The volume per atom of AlGaIn2N4 (I-4) should come to 13.23 Å³, within 0.02 Å³. Calculations in VASP with PBEsol show at which biaxial strain in the (001) plane this happens. Runs are possible only at -1.5, 0, +1.5 and +3 %.

We start at 0 % and get 12.99 Å³. With the value too low, the search turns to +1.5 %, because stretching a crystal usually gives it more volume. The run gives 13.12 Å³. The last two runs, joined by a straight line, point to about +2.8 %. The next run, at +3 %, the nearest available setting, gives 13.23 Å³. The value falls within the tolerance. No further run is needed.